### A screen of crystals that contain molybdenum by Fermi velocity

Among 8 crystals that contain molybdenum, one was sought with a Fermi velocity of 6.74 ×10⁵ m/s, within 0.10 ×10⁵ m/s. The PBEsol+SOC calculations, run in VASP 6.6.1, took one candidate at a time. The mean atomic mass was already known for every candidate, as the table below lists.

```
candidate  structure  mean atomic mass (u)
TiMo3          Fm-3m                    84
ZrMoN2         P-3m1                    54
TaMo3          Fm-3m                   117
VMo3           Fm-3m                    85
NbMo3          Fm-3m                    95
TiMoN2         P-3m1                    43
Mo2SbAs        P-6m2                    97
Mo2AsN         P-6m2                    70
```

Among crystals that contain molybdenum, a higher mean atomic mass had mostly gone together with a higher Fermi velocity in earlier results. The search made use of this. First came TiMoN2, and its Fermi velocity turned out to be 3.63 ×10⁵ m/s. The value was too low, pointing to a higher mean atomic mass. The next candidate, Mo2SbAs with 97 u, gave 4.71 ×10⁵ m/s. Since the value was below the target, TaMo3 was tried next, with a higher mean atomic mass of 117 u. The result was 6.68 ×10⁵ m/s. With that result, the search had found its crystal after three runs.